We search for the strain along [010] under uniaxial stress that brings the density of Ga2O3 (C2/m) to 5.849 g/cm³ ± 0.004 g/cm³, using r2SCAN in VASP. Only 0, +1.2, +2.4 and +3.6 % can be used as settings for the runs.

Starting from 0 % gives 5.877 g/cm³. The current value is too high. It is known that stretching a crystal usually lowers its density. Accordingly, +1.2 % comes next and yields 5.847 g/cm³. That matches the target of 5.849 g/cm³ within the tolerance, and the search stops here. Between the runs, interpolation gives about +1.12 % for exactly 5.849 g/cm³.